Using UPET 0.3.1 with PET-OMAD-S, I determine which of 14 crystals that contain gallium has an estimated Vickers hardness of 3.4 GPa, to within 0.3 GPa, by calculating one candidate after another. Earlier calculations give the following bulk modulus for the candidates.

<table>
<tr><th>candidate</th><th>bulk modulus (GPa)</th></tr>
<tr><td>Ga2In2AsN3 (Pm)</td><td>113</td></tr>
<tr><td>Al4GaIn5Sb8As2 (C2)</td><td>47</td></tr>
<tr><td>Al3GaIn4N8 (P3m1)</td><td>157</td></tr>
<tr><td>Ga3InSb4 (Pmm2)</td><td>46</td></tr>
<tr><td>Al3Ga2BP6 (P3m1)</td><td>87</td></tr>
<tr><td>Al3GaSb4 (P-4m2)</td><td>47</td></tr>
<tr><td>Al2GaBP2N2 (Pm)</td><td>138</td></tr>
<tr><td>GaIn4As5 (R3m)</td><td>53</td></tr>
<tr><td>Ga4AsPN2 (P-42m)</td><td>110</td></tr>
<tr><td>GaInP2 (P3m1)</td><td>69</td></tr>
<tr><td>AlGa3SbP3 (R3m)</td><td>70</td></tr>
<tr><td>GaBN2 (P3m1)</td><td>241</td></tr>
<tr><td>Ga2In3As4P (Imm2)</td><td>59</td></tr>
<tr><td>Al3Ga2InSb6 (P1)</td><td>49</td></tr>
</table>

I guide the choice by a trend seen in earlier results for crystals that contain gallium: those with a higher bulk modulus mostly have a higher estimated Vickers hardness.

1. For the first candidate, GaBN2, the result is 19.4 GPa.
2. With the result above the target, I go to a lower bulk modulus and calculate Ga3InSb4 (46 GPa). It gives 3.6 GPa.

This crystal is the one I was looking for, so the search ends here.